The goal is a distance to the site's neighbours of 2.877 Å for NbAl3 (I4/mmm), within 0.003 Å. We look for the share of Al replaced by In that gives it. The runs use PBEsol in the unnamed plane-wave code. There are runs at 0, 2.08, 3.7 and 6.67 %. Those are the only settings we can use.

The first run is at 2.08 %. It gives 2.867 Å. The value is below the target. We do not yet know the direction, so the next run is at 6.67 %. That gives 2.876 Å. That result falls inside the tolerance. The search ends here, with two runs in total.